**Screening crystals that contain gallium for a target effective electron mass**

We have 11 crystals that contain gallium and want the one whose effective electron mass is 0.041 mₑ, give or take 0.010 mₑ. Each candidate is calculated separately with rSCAN in VASP. Before these calculations, the structures had been relaxed with a different method, PBEsol.

Earlier calculations give the following minimum direct gaps for the candidates:

```
candidate          minimum direct gap (eV)
AlGaIn2O6 (P-6m2)                    2.761
AlGa2Sb2P (I-4m2)                    0.919
Al2GaAsP2 (P3m1)                     2.133
AlGa7Sb8 (P-4m2)                     0.586
Sr2GaSbO6 (Fm-3m)                    1.755
Ga2InAs2P (Imm2)                     0.764
ScGa3O6 (Cm)                         3.396
GaCuO2 (P6_3/mmc)                    2.138
AlGa2SbP2 (Cm)                       1.131
ScAlGaInO6 (R3)                      3.765
Sc2GaInO6 (P-3m1)                    2.773
```

Looking at earlier results for crystals that contain gallium, the ones with a larger minimum direct gap mostly show a larger effective electron mass, so the minimum direct gap serves as a guide in the choice.

The calculation for Sr2GaSbO6, the first candidate, gives 0.224 mₑ. Too high. A smaller minimum direct gap should help, so AlGa7Sb8 is next, with a minimum direct gap of 0.586 eV, and it gives 0.035 mₑ. So this crystal is the one, found after two runs.